The question is at which biaxial strain in the (010) plane the mean nearest-neighbour distance of WSnO5 (Pmn2_1) reaches 1.8582 Å, within 0.0010 Å. Calculations with PBEsol in VASP 6.6.1 answer it. We can run calculations at the following settings only: -4.5, -3, -1.5 and 0 %.

We begin with a run at 0 %. This gives 1.8865 Å. At this point the value is too high. The relevant fact is that stretching a crystal usually moves its atoms apart. This points to −3 % as the next setting. The run gives 1.8683 Å. By a linear estimate, the target lies at about −4.7 %. We take the nearest available setting, −4.5 %. The result is 1.8586 Å. The result falls inside the tolerance. The search is complete.